How the biaxial strain in the (001) plane controls the volume per atom of YScPb (I4/mmm)

The question here is at which biaxial strain in the (001) plane the volume per atom of YScPb (I4/mmm) reaches 27.32 Å³, within 0.06 Å³, and we answer it with PBE calculations in the unnamed plane-wave code. What we have to work with is a fixed set of settings, namely -2.25, -1.5, -0.75 and 0 %.

The first run is at 0 %, and it comes out at 27.52 Å³. The value so far is too high, and since stretching a crystal usually gives it more volume, the next setting to try is -1.5 %, which gives 26.88 Å³.

Following a straight line through the last two results lands us near -0.47 %. Running at the closest setting, -0.75 %, we get 27.20 Å³. So -0.75 % and 0 % sit next to each other in the list of settings, and the target, 27.32 Å³, falls between their results, yet neither is close enough. The best we can do is -0.75 %, which gives 27.20 Å³. Drawing a straight line between the two results, the target would be reached at about -0.47 %.